# Search over biaxial strain in the (001) plane for the mean nearest-neighbour distance of ThAu (Cmcm)

Goal: find the biaxial strain in the (001) plane at which the mean nearest-neighbour distance of ThAu (Cmcm) reaches 3.0107 Å, within 0.0006 Å. Calculations with r2SCAN in the unnamed code. We can compute at 0, +0.5, +1 and +1.5 %, and at no setting in between.

Starting at +1.5 %: 3.0064 Å.

Run one sat at the edge of the available settings and came out too low. With one side left to search, +1 % is next. Result: 3.0105 Å. This is within tolerance of the target, so the search ends.